Finding the biaxial strain in the (100) plane that gives TiVGe2 (Pmm2) a chosen in-plane stress

For TiVGe2 (Pmm2), the question is which biaxial strain in the (100) plane gives an in-plane stress of 7.059 GPa, with a tolerance of 0.500 GPa. The runs use r2SCAN in VASP. Calculations are available only at -3, -1.5, +1.5 and +3 %.

The first run, at +1.5 %, gives 3.238 GPa. So far the value is too low. It is known that more stretching needs more tensile stress, and this points to +3 % as the next setting. The calculation there gives 7.261 GPa. The result is within the tolerance, and with that the search is complete after two runs. To hit exactly 7.059 GPa, interpolation between the runs suggests a setting of about +2.92 %.